To see where the minimum direct gap of YSc2InN4 (I4/mmm) comes to 0.64 eV within 0.01 eV, I varied the strain along [110] under uniaxial stress and calculated each case with PBE in FLEUR MaX-R8.1. The settings available to me are -4.5, -3, -1.5 and 0 %, and nothing in between.

The first calculation was at 0 %. It came out at 0.71 eV. The value from my first run was too high, and that run had used the last setting available in that direction. That left one side only, so I tried -1.5 % and got 0.65 eV. This is close enough to 0.64 eV, and the search ended with that run.